The aim is to find the biaxial strain in the plane normal to [001] at which KNbO3 (cubic perovskite) has a band gap of 1.91 eV, to within 0.01 eV. Each run uses r2SCAN in the unnamed code. Calculations are available only at -0.99, 0, +0.66 and +1.98 %.

The search begins at +1.98 %, which gives 1.82 eV.

A value too low at the extreme setting leaves settings on one side only. Of these, +0.66 % comes next. Its result is 1.91 eV.

The search ends here, after two runs. The result is within the tolerance.